The mean nearest-neighbour distance of HfC (rock salt) as a function of the biaxial strain in the (110) plane

The question is at which biaxial strain in the (110) plane the mean nearest-neighbour distance of HfC (rock salt) reaches 2.2978 Å, within 0.0010 Å. Calculations with PET-MAD-S 1.6 in UPET 0.3.1 provide the answer. Calculations are available only at -1, -0.5, 0, +0.5 and +1 %, so the search is confined to these settings.

Starting at +0.5 %, the calculation gives 2.3239 Å. Because stretching a crystal usually moves its atoms apart, a result that is too high points to the side of the range where -0.5 % lies, and the run at that setting gave 2.3092 Å. From the last two runs, a linear estimate puts the target at roughly -1.28 %. The closest setting that can be used is -1 %, where the value is 2.2976 Å. This is close enough to the target of 2.2978 Å, and the search ended after three runs.